Looking for the right formation energy among crystals of three elements

The search is for one of 14 crystals of three elements with a formation energy of −1.13 eV/atom, give or take 0.10 eV/atom. Each candidate is calculated in turn with MACE-MPA-0 in MACE 0.3.16. The mean nearest-neighbour distance of every candidate is known from previous calculations. Here they are:

```
candidate  structure  mean nearest-neighbour distance (Å)
CoMoSi4         Cmme                                 2.46
YSc4N5          I4/m                                 2.23
Al6Co5Pd        C2/m                                 2.47
TaAl4W          Imma                                 2.68
MgAl2O4          R3m                                 1.88
HfWSe8          P422                                 2.58
Zn3Ga2O6         R3m                                 1.98
MnBeN2      P6_3/mmc                                 1.93
AgInTe2          R3m                                 2.80
LuPO4         P6_422                                 1.66
Ta2NbN3           P3                                 2.07
LaNiSi2         Cmcm                                 2.54
Li6BiSb         Pmmn                                 2.85
Zr4Nb2N3        C2/m                                 2.24
```

The choice is guided by a pattern seen earlier in crystals of three elements. Those whose mean nearest-neighbour distance is larger mostly have a higher formation energy.

The search begins with LuPO4, giving −3.17 eV/atom.

The value lies below the target. A crystal with a larger mean nearest-neighbour distance should help, so CoMoSi4 (2.46 Å) is next, giving −0.25 eV/atom.

Drawing a straight line through the last two points suggests a mean nearest-neighbour distance of roughly 2.22 Å. The nearest remaining candidate is YSc4N5 (2.23 Å), which gives −1.88 eV/atom.

The linear estimate from the last two results is a mean nearest-neighbour distance of about 2.34 Å. That makes Zr4Nb2N3, with 2.24 Å, the nearest remaining match, and it gives −1.14 eV/atom.

That settles it: this crystal is the one we were after.